**Finding the pressure that gives Y3NbO7 (Cmmm) a chosen band gap**

Runs with GLLB-SC in GPAW 26.7.0 are used to find the pressure that brings the band gap of Y3NbO7 (Cmmm) to 4.87 eV, within 0.01 eV. Relaxation of the structures was done separately, with r2SCAN. Calculations are available only at 0, 5, 10 and 20 GPa.

At 0 GPa, the first run gives 4.95 eV. At the first setting, which lies at one end of those available, the value is too high. It follows that the next candidate is 5 GPa. This run gives 4.93 eV. The last two runs, joined by a straight line, point to about 20.0 GPa. At 20 GPa, the nearest available setting, the value is 4.87 eV. This meets the target of 4.87 eV within the tolerance after three runs.

The table below lists all runs in the order in which they were made.

| pressure (GPa) | band gap (eV) |
|---|---|
| 0 | 4.95 |
| 5 | 4.93 |
| 20 | 4.87 |